### The shear modulus of crystals of space group Pm that contain carbon and the search for a match

We look among 15 crystals of space group Pm that contain carbon for a shear modulus of 128.85 GPa, within 5.00 GPa. The shear modulus is computed for a single candidate at a time, using PET-MAD-S 1.6 in UPET 0.3.1.

The formation energy of every candidate is already known from earlier calculations. Here they are.

```
candidate	formation energy (eV/atom)
Si2Ge9C5	0.642
TaNbC2	-0.720
Si5Ge3SnC3	0.296
Si4GeSnPbC5	0.365
Si4GeSnC2	0.352
Si5Ge5SnC	0.219
Si7SnC8	-0.135
ZrWC	0.047
NbMo3C2N2	-0.403
WSiC2	0.235
ZrHf3SiCN2	-1.199
TaSi5Ge4C2	0.263
Si4GePb2C5	0.495
Si3GeSnC3	0.410
GaIn3Tl4C6	1.176
```

Earlier results for crystals of space group Pm that contain carbon show a pattern. Those with a higher formation energy mostly have a lower shear modulus. This guides the choice of the next candidate.

The search begins with Si5Ge5SnC. The calculation gives 47.87 GPa.

That falls short. Next is TaNbC2, whose formation energy is lower at -0.720 eV/atom. The calculation yields 127.19 GPa.

So the search has found its crystal. It took two runs.